The aim is to find, among 11 crystals of space group P-6m2, a crystal whose transverse speed of sound is 2.14 km/s to within 0.10 km/s. Candidates were calculated one after another using SevenNet-0 in SevenNet 0.13.0. The following table lists the mean nearest-neighbour distance of each candidate, taken from earlier calculations.

```
candidate,mean nearest-neighbour distance (Å)
NbMoSiC,2.2974
Ti2TaSiC2,2.2322
VCr2N3,2.0497
Al5Co3Ru2,2.5917
TiV2CN2,2.1119
Y2ScAlO6,2.0302
In3Cu5,2.5593
LaZnGa,2.8485
CoNiRu2,2.5309
Zr2V,2.8601
TaPt6Mo,2.7801
```

The selection is guided by earlier results for crystals of space group P-6m2: in these, a larger mean nearest-neighbour distance mostly goes with a lower transverse speed of sound.

For In3Cu5, the first candidate, the calculated transverse speed of sound is 1.33 km/s.

The value lies below the target. Ti2TaSiC2, whose mean nearest-neighbour distance is smaller at 2.2322 Å, is therefore calculated next and gives 3.52 km/s.

The last two results define a straight line. It reaches the target at a mean nearest-neighbour distance of about 2.4383 Å. Among those left, CoNiRu2 is closest, at 2.5309 Å, and gives 2.28 km/s.

With three runs completed, the search is closed without a result. The wanted crystal is expected to have a mean nearest-neighbour distance somewhere between 2.5309 Å and 2.5593 Å, according to the results and the rule followed throughout, and no untried candidate meets this condition. The closest value was 2.28 km/s, found for CoNiRu2.